### In search of the right biaxial strain in the (001) plane: the in-plane stress of SrS (rock salt)

Calculations with r2SCAN, performed in VASP, are used to locate the biaxial strain in the (001) plane at which SrS (rock salt) has an in-plane stress of 0.9 GPa, within 0.2 GPa. Calculations are available only at the following settings: -1.5, -0.75, +0.75 and +1.5 %.

At -1.5 %, the starting point, the calculation returns -2.2 GPa.

It is well established that more stretching needs more tensile stress. As the current result was too low, the setting +0.75 % was the sensible next choice, and it returned 0.9 GPa. With this result inside the tolerance, the search is complete after two runs.